Which of 10 crystals of four elements has an effective electron mass of 0.47 mₑ, within 0.02 mₑ? The effective electron mass is calculated for one candidate at a time, with PBEsol in the unnamed code.

The band gap of every candidate is known from earlier calculations. Here they are.

| candidate | band gap (eV) |
|---|---|
| Mg4Zn3CdTe8 (R3m) | 1.273 |
| Mg2SiSnN4 (P2_1) | 2.253 |
| Al2GaB2P5 (R3m) | 0.592 |
| KLaZr2O6 (Amm2) | 3.208 |
| Cs2PtClF5 (I4mm) | 2.422 |
| AlPSe2S2 (C2) | 1.471 |
| LiCuHBr (P3m1) | 0.904 |
| AlAgSiSe4 (I-4) | 1.837 |
| AlGaInAs3 (Cc) | 0.583 |
| Mg2Pb2TeSe3 (R3m) | 1.046 |

We can use a trend here. Earlier results for crystals of four elements show that the effective electron mass is mostly larger where the band gap is larger. This points to the next candidate.

1. Candidate one is LiCuHBr. Its calculated effective electron mass is 0.34 mₑ.
2. Below target, so the search turns to a larger band gap. Mg2Pb2TeSe3 has 1.046 eV and gives 0.47 mₑ.

Close enough. This is the crystal with a result near 0.47 mₑ, and no more candidates are needed.